# Search over pressure for a target mean nearest-neighbour distance of GaSb (zinc blende)

For GaSb (zinc blende), the pressure is sought at which the mean nearest-neighbour distance equals 2.649 Å to within 0.002 Å. The runs were made in VASP 6.6.1 with r2SCAN+SOC. Runs are possible at 0, 0.5, 1 and 2 GPa and at no other settings.

A first run was made at 2 GPa, giving 2.626 Å. It is known that pressure usually brings the atoms closer together. As the current value is too low, 1 GPa is chosen for the next run, and a value of 2.641 Å is obtained. According to a straight line through the last two points, the target lies at about 0.47 GPa. A run at the nearest setting, 0.5 GPa, yielded 2.649 Å. The tolerance is met, so the search is ended here.